Which pressure gives Cd3Cu3P4 (P-42m) a density of 5.99 g/cm³, within 0.03 g/cm³? Runs with PBE in VASP settle this. Calculations can only be run at the following settings: 0, 2, 4, 6 and 8 GPa.

We start at 0 GPa and obtain 5.47 g/cm³. The value so far is too low. Since pressure raises the density, the next setting to try is 2 GPa, which gives 5.62 g/cm³.

A linear estimate from the last two runs puts the target near 6.9 GPa. We take the closest setting, 6 GPa, and obtain 5.87 g/cm³. A straight line through the two latest results meets the target near 7.9 GPa, so the next run is at 8 GPa: 5.99 g/cm³. That is close enough to the target, so we stop here.

All the runs mentioned so far are given in the table below, in the order of calculation.

| pressure (GPa) | density (g/cm³) |
|---|---|
| 0 | 5.47 |
| 2 | 5.62 |
| 6 | 5.87 |
| 8 | 5.99 |